# A survey of crystals that contain oxygen in search of a wanted band gap

To find a crystal among 15 crystals that contain oxygen whose band gap is 1.8 eV, within 0.2 eV, we run PBEsol calculations in CP2K for one candidate at a time.

The following table gives the formation energy of the candidates, as found in earlier calculations.

| candidate | structure | formation energy (eV/atom) |
|---|---|---|
| PbSO3 | P2_1/m | −1.395 |
| LaVO4 | I4_1/amd | −3.053 |
| BaTiAl2O6 | P4/mmm | −2.631 |
| KVSO2 | P4mm | −1.760 |
| LaNbO4 | I4_1/a | −3.177 |
| BaSr2Ti2SnO9 | P3m1 | −2.882 |
| Cs2K3NaTeO2 | P-4m2 | −0.998 |
| Ca3InO | Pm-3m | −1.460 |
| AgNbO3 | Fd-3m | −1.786 |
| Nb2O5 | Pbam | −2.593 |
| Ca2TaAlO6 | I4/m | −3.174 |
| Sn5Se4O | I4/mmm | −0.461 |
| NbGaCd2O6 | P4/mmm | −1.671 |
| YTaO4 | P2_1/c | −3.321 |
| KWO3 | cubic perovskite | −2.302 |

Earlier results for crystals that contain oxygen show that those with a higher formation energy mostly have a smaller band gap. This guides the choice of the next candidate.

For LaVO4, the first candidate, the result is 3.0 eV. Since the result is too high, we move to KWO3, whose formation energy of −2.302 eV/atom is higher. Its result is 0.0 eV. From a linear estimate based on the last two candidates, a formation energy of about −2.753 eV/atom should meet the target. The nearest remaining crystal is BaTiAl2O6, with −2.631 eV/atom, and its result is 0.4 eV. Being below the target, this points to a lower formation energy, so we try BaSr2Ti2SnO9 at −2.882 eV/atom. It yields 2.5 eV. Here the search comes to an end without success. According to the guiding rule and the values computed so far, the wanted crystal should have a formation energy from −2.882 eV/atom to −2.631 eV/atom, but no untried candidate lies in that range. The nearest result was that of BaSr2Ti2SnO9, 2.5 eV.